We look for the strain along [001] under uniaxial stress that brings the volume per atom of ZrAl (P4/mmm) to 19.27 Å³ within 0.01 Å³, calculating with r2SCAN in VASP 6.6.1. The possible settings for a run are limited to -1.6, -0.8, 0, +0.8 and +1.6 %, so the answer has to be found among these values.

A first calculation at 0 % returns 19.21 Å³.

Because stretching a crystal usually gives it more volume, a result that is too low tells us which side to search next. The protocol takes +1.6 % and obtains 19.32 Å³.

From the last two results a linear estimate of +0.87 % follows. The nearest available setting to this is +0.8 %, which gives 19.26 Å³.

This is within tolerance: +0.8 % gives 19.26 Å³, close enough to 19.27 Å³. That concludes the search after three runs.

All runs of this procedure are summarised in the following table, in chronological order.

<table>
<tr><th>strain (%)</th><th>volume per atom (Å³)</th></tr>
<tr><td>0</td><td>19.21</td></tr>
<tr><td>1.6</td><td>19.32</td></tr>
<tr><td>0.8</td><td>19.26</td></tr>
</table>